### A search by effective hole mass among crystals of four elements

The task is to find, among 13 crystals of four elements, one with an effective hole mass of 0.602 mₑ, within 0.070 mₑ. Candidates are calculated one by one with PBEsol in GPAW.

From earlier calculations, the band gap is known for every candidate. It is listed below.

| candidate | band gap (eV) |
|---|---|
| SrCaTi2O6 (P4mm) | 1.839 |
| KScSn2O6 (Amm2) | 1.269 |
| Sn2Pb4P2O13 (Imm2) | 0.822 |
| MgZn3CdO5 (Cm) | 0.691 |
| ScTa2AlO8 (P2) | 3.522 |
| RbMgInP2 (P-4m2) | 0.882 |
| LiAg2BrCl2 (P3m1) | 1.587 |
| CsY2AsC (P4mm) | 0.314 |
| Al8Sb4AsP3 (I-4m2) | 0.555 |
| Al2InSbP2 (I-4m2) | 0.906 |
| HfSiCO6 (P1) | 4.651 |
| Mg3Hg3SeS5 (P31m) | 0.687 |
| TiSiN2O (Cm) | 2.080 |

Earlier data on crystals of four elements help here. Those with a larger band gap tend to have a larger effective hole mass. So the band gap points to the next candidate.

For HfSiCO6, the first candidate, the calculation gives 2.587 mₑ. The result is above the target. So the next pick is KScSn2O6, with a smaller band gap of 1.269 eV. It gives 1.567 mₑ. The last result is too high. So a crystal with a smaller band gap is next: CsY2AsC, with 0.314 eV. It gives 0.608 mₑ. The tolerance is met, so this is the crystal we wanted.